# Finding the pressure that gives NiHg4 (Im-3m) a chosen mean nearest-neighbour distance

The target is a mean nearest-neighbour distance of 2.68 Å for NiHg4 (Im-3m), within 0.01 Å, and the variable to adjust is the pressure. Each run was a calculation with PET-OMat-S in UPET. Because the available runs cover just 0, 1.5, 3, 4.5 and 6 GPa, the question can only be answered to the resolution of these settings.

A first run was made at 1.5 GPa, and the result is 2.66 Å.
It is known that pressure usually brings the atoms closer together. As the result up to this point was too low, this pointed towards 0 GPa, which gave 2.68 Å.
This lies close enough to the target of 2.68 Å, and the search was therefore stopped after two runs.